From a pool of 9 crystals of space group Pmma, one candidate at a time is calculated with PBE in CP2K, with the goal of finding a Fermi velocity of 4.59 ×10⁵ m/s to within 0.04 ×10⁵ m/s. For each candidate, the volume per atom is already available from earlier calculations and is reported below.

| candidate | volume per atom (Å³) |
|---|---|
| NbAg | 17.804 |
| NbRh | 16.118 |
| NbCd | 19.527 |
| PtW | 15.460 |
| NbIr | 16.184 |
| NbHg | 19.512 |
| PtMo | 15.482 |
| CuW | 14.132 |
| IrW | 15.048 |

Among crystals of space group Pmma, previous calculations show that a larger volume per atom generally accompanies a lower Fermi velocity. The selection is informed by this correlation.

1. The search starts with IrW, yielding 5.75 ×10⁵ m/s.
2. The result is above the target, so NbAg, with a larger volume per atom of 17.804 Å³, is calculated next and gives 4.60 ×10⁵ m/s.

The result agrees with 4.59 ×10⁵ m/s within the tolerance, so this crystal is the one sought.